The strain along [0001] under uniaxial stress at which Si3Ge (P3m1) reaches the wanted uniaxial stress

I looked for the strain along [0001] under uniaxial stress at which Si3Ge (P3m1) has a uniaxial stress of 3.0 GPa, within 0.3 GPa. The runs used PBE in CP2K. Keep in mind that the settings are limited to -1.6, -0.8, +0.8 and +1.6 %.

I began with a run at -1.6 %. It came out at -3.1 GPa. The value so far is too low. We know that more stretching needs more tensile stress. So I tried +0.8 % next. It gives 1.5 GPa.

Drawing a straight line through the last two points gives about +1.58 %. The closest I could run was +1.6 %, which gave 2.9 GPa. This lies within the tolerance of the target. The search took three runs.